We search for the biaxial strain in the (001) plane that brings the volume per atom of InPS4 (I-4) to 25.89 Å³ within 0.04 Å³, using SevenNet-0 in SevenNet 0.13.0. The available runs cover -2, -1, 0, +1 and +2 % and no settings in between.

Starting at 0 %, the result is 25.72 Å³.

The current result is too low, and stretching a crystal usually gives it more volume. The search therefore tries +2 % next and obtains 26.02 Å³.

A linear estimate from the last two results points to roughly +1.1 %, so the next run goes to +1 %, the closest available setting, and returns 25.88 Å³.

This is close enough to 25.89 Å³ to meet the tolerance, so no further runs follow.